Calculations with SevenNet-0, carried out in SevenNet, are used to find the share of In replaced by Ga at which ScIn3O6 (R3) has a volume per atom of 12.12 Å³, to within 0.10 Å³. At settings other than 0, 33.3, 66.7 and 100 %, no runs could be done.

The search begins at 100 %, where the result is 10.53 Å³. The first run was made at one end of the available range of settings, and its value was too low. Only settings on one side therefore remain, and the next run, at 66.7 %, gives 11.27 Å³.

A linear estimate from the last two results places the target near 28 %. The run is made at 33.3 %, the closest available setting, and yields 12.14 Å³. With this value the tolerance is met, and the search is complete.